We want the strain along [0001] under uniaxial stress at which TeSeO6 (R-3) has a minimum optical phonon frequency of 199.4 cm⁻¹, within 0.5 cm⁻¹. To find it, runs are made with PBEsol in VASP 6.6.1. A run may be requested at -1.2, 0, +1.2 and +2.4 %, but not at any other setting.

At 0 %, the starting point, the result is 205.8 cm⁻¹. That is too high, and one run does not show which way to go, so a second run is made at +2.4 %. It gives 199.1 cm⁻¹. Since this is close enough to 199.4 cm⁻¹, the search ends at this point. To reach 199.4 cm⁻¹ exactly, interpolation between the runs suggests a setting of about +2.29 %.